## Control of minimum direct gap in AlAs (wurtzite) by biaxial strain in the (0001) plane

We seek the biaxial strain in the (0001) plane for which the calculated minimum direct gap of AlAs (wurtzite) equals 2.42 eV within 0.06 eV. All runs use G0W0@LDA in ABINIT. The structures used here come from an earlier relaxation with LDA. Runs can be carried out at -3, -1.5, 0, +1.5 and +3 %, and at no other setting.

We begin at 0 %, which yields 2.32 eV. The value is too low. To learn which way it moves, a second run is made at -1.5 %, and the result is 2.60 eV. Results for the neighbouring settings -1.5 % and 0 % enclose the target of 2.42 eV, but no available setting lies within the tolerance. The best result is that of 0 %: 2.32 eV. A linear estimate places the target at about -0.5 %.